Setting the mean nearest-neighbour distance of Sn2Pb2SeS3 (R3m) by varying the shear strain between [0001] and [1-100]

The question is which shear strain between [0001] and [1-100] gives Sn2Pb2SeS3 (R3m) a mean nearest-neighbour distance of 2.9175 Å, with a tolerance of 0.0100 Å. PBE calculations in VASP 6.6.1 settle it. The choice is limited to 0, +1.8, +3.6 and +5.4 %, since calculations are possible at these settings and at no others.

Starting at 0 %, the result is 2.9391 Å.

The opening run, at the extreme setting, gave a value above the target. That leaves settings on a single side, and +1.8 % came next, with a result of 2.8779 Å.

The search ends without a match. The target of 2.9175 Å lies between the results for 0 % and +1.8 %, which are adjacent settings, yet both miss the tolerance. Of the two, 0 % comes closest with 2.9391 Å. Linear interpolation puts the target near +0.6 %.